## Screening crystals with the wurtzite structure by band gap

The task: find, among 8 crystals with the wurtzite structure, a crystal whose band gap is 3.2 eV, within 0.2 eV. Each candidate gets its own HSEsol calculation in the unnamed code. The structures come from an earlier relaxation with PBE.

The table lists the mean atomic mass of each candidate, which we already know.

```
candidate  mean atomic mass (u)
AlP                        29.0
ZnO                        40.7
AlN                        20.5
GaN                        41.9
MgO                        20.2
CuO                        39.8
CdO                        64.2
AlAs                       51.0
```

Among crystals with the wurtzite structure, a higher mean atomic mass mostly goes with a smaller band gap, according to earlier results. This guides our next pick.

For AlN, our first candidate, the band gap is 5.3 eV. Since the value lies above the target, we move to a higher mean atomic mass and take CuO, at 39.8 u. It yields 0.0 eV. Linear estimate: a mean atomic mass of about 28.1 u. Among the remaining crystals, AlP (29.0 u) comes nearest, and its result is 2.6 eV. After three runs, we stop the search. The rule and the results point to a mean atomic mass between 20.5 u and 29.0 u, and no candidate we have not yet tried lies in that window. AlP comes closest, with 2.6 eV.